# Finding the pressure that gives GaIn3Cu4O8 (P2/m) a set mean nearest-neighbour distance

Task: find the pressure at which the mean nearest-neighbour distance of GaIn3Cu4O8 (P2/m) reaches 1.8907 Å within 0.0020 Å, using MACE-MPA-0 calculations in MACE 0.3.16. Runs can be made at 0, 3, 6 and 12 GPa only.

At 0 GPa: 1.9312 Å. Value too high. Since pressure usually brings the atoms closer together, next: 6 GPa, giving 1.9089 Å. A linear estimate puts the target at about 10.9 GPa, so 12 GPa is next and gives 1.8912 Å. This matches 1.8907 Å within the tolerance. The search ends after three runs.

Here are the runs in the order they were carried out.

```
pressure (GPa)  mean nearest-neighbour distance (Å)
0                                            1.9312
6                                            1.9089
12                                           1.8912
```